Tuning the minimum direct gap of KSbF6 (P4_2/mcm) by varying the pressure

The task is to find the pressure at which KSbF6 (P4_2/mcm) has a minimum direct gap of 5.126 eV, within 0.010 eV. The calculations are carried out with PBEsol in Quantum ESPRESSO. The set of available settings is limited to 0, 2.5, 5 and 10 GPa.

A first run at 0 GPa yields 4.987 eV.

At the extreme setting the value is too low. With no setting further out to try, the search has to continue on the opposite side, and 5 GPa is the next candidate. Its result is 5.120 eV.

This is within the tolerance, so the search stops here.